The search covers 10 sheets that contain tellurium for an interlayer binding energy of 0.44 J/m² ± 0.01 J/m². Each candidate is calculated separately with PET-OMAD-S+D3(BJ) in UPET 0.3.1.

For each candidate, the layer spacing is available from earlier calculations. The values are as follows.

```
candidate,form,layer spacing (Å)
InTe,"parallel, Te over In",8.4316
MoTeS,"parallel, S over a hollow",6.2097
GaInTeSe,"turned 180°, Se over a hollow",7.9658
Bi2Te2Se,"parallel, Te over Se",9.7534
BiSbTe2S,"turned 180°, Te over S",9.6120
Y2Te2Se,"parallel, Te over Y",9.8439
ScBiTeSe2,"parallel, Te over Sc",9.5922
InBiTe2Se,"parallel, Te over Se",9.4124
Sb2TeSe2,"turned 180°, Se over Se",10.3378
ScSbTe2Se,"parallel, Se over Te",10.3910
```

Among sheets that contain tellurium, a larger layer spacing has mostly gone with a lower interlayer binding energy in earlier results. The search uses this to choose candidates.

1. Starting with InBiTe2Se, the calculated interlayer binding energy is 0.71 J/m².
2. ScSbTe2Se follows, chosen for its larger layer spacing of 10.3910 Å. Result: 0.44 J/m².

With this result inside the tolerance, this crystal is the answer. The search ends.